# Which biaxial strain in the (0001) plane brings In6WO12 (R-3) to the wanted density

Here is how I looked for the biaxial strain in the (0001) plane that brings the density of In6WO12 (R-3) to 7.44 g/cm³, within 0.02 g/cm³. All runs used PBEsol in GPAW 26.7.0. Runs are possible at 0, +1.5, +3 and +4.5 % and at no setting in between.

First I tried 0 % and got 7.57 g/cm³. With the current value too high, and given that stretching a crystal usually lowers its density, the sensible next step was +1.5 %. It produced 7.45 g/cm³. With that, the target of 7.44 g/cm³ is met within the tolerance, and the search is done.